We want to find the pressure at which the volume per atom of HgSe (zinc blende) comes to 26.233 Å³, to within 0.200 Å³, using MACE-MPA-0+D3(BJ) calculations in MACE. The setup allows runs at 0, 2, 4, 6 and 8 GPa only, and nothing in between.

The search begins at 0 GPa, with a result of 29.737 Å³. Our current value was too high. Physics helps here: pressure lowers the volume per atom. That fixes the side of the next setting, 2 GPa, and the run there gave 28.543 Å³. A straight line through the last two runs reaches the target at about 5.9 GPa. The nearest setting available is 6 GPa, and it gives 26.847 Å³. The last two runs define a straight line that crosses the target at about 7.4 GPa. At 8 GPa, the closest setting we can use, the result is 26.198 Å³. This result is inside the tolerance, so the search is complete.